Goal: an electron affinity of 3.73 eV for GaP (zinc blende), within 0.02 eV, by tuning the thickness of a film with (110) faces. Calculations: PBE in Quantum ESPRESSO. The crystal structures had been relaxed with PBEsol before these calculations. I can only run the calculations at 3.9, 7.7, 11.6 and 15.4 Å.

At 15.4 Å the result is 4.20 eV.

My starting point was already at the end of the range, and the result there was too high. That leaves only one direction to go, so the next run was 11.6 Å, which gave 4.18 eV.

Still short of the target after a step the right way. I tried 7.7 Å, further on: 4.15 eV.

Closer, but not there yet. Going further in the same direction, 3.9 Å gives 3.73 eV.

That matches 3.73 eV within tolerance. Done.